Looking through crystals of space group Cmmm that contain chlorine for a suitable effective hole mass

Using VASP 6.6.1 with PBEsol, the effective hole mass is calculated for one candidate at a time, to find which of 12 crystals of space group Cmmm that contain chlorine has a value of 1.94 mₑ, within 0.07 mₑ.

The table below lists the band gap of each candidate, taken from earlier calculations.

```
candidate	band gap (eV)
Cs2Pb2BrCl5	1.9
PbBrCl	2.5
TlBiCl4	1.5
Cs2Sn2BrCl5	0.5
Cs2PtI2Cl2	1.4
Li6IBrCl4	5.0
Cs2Ge2BrCl5	0.5
Cs2SnPbBr3Cl3	0.7
K6ICl5	4.5
CaBrCl	4.7
SnBrCl	1.4
Cs5Br2Cl3	4.7
```

Previous results for crystals of space group Cmmm that contain chlorine indicate that the effective hole mass is mostly larger where the band gap is larger. This relation guided the search. The first calculation is for Cs2Sn2BrCl5 and gives 0.06 mₑ. The result lies below the target, so CaBrCl is tried next, as its band gap is larger (4.7 eV). It gives 1.97 mₑ. This result is close enough to the target of 1.94 mₑ, so the search ends with this crystal after two runs.